## Setting the density of CrAuTe2 (P-3m1) by biaxial strain in the (11-20) plane

The task is to determine the biaxial strain in the (11-20) plane that brings the density of CrAuTe2 (P-3m1) to 8.649 g/cm³ within 0.010 g/cm³. All runs use PBE in VASP 6.6.1. Runs are available only at the following settings: -2, -1, 0, +1 and +2 %.

The search starts at 0 %, which gives 8.770 g/cm³. The current value is too high. Since stretching a crystal usually lowers its density, the next run uses +2 %. It gives 8.643 g/cm³. This is within tolerance of the target, and the search ends.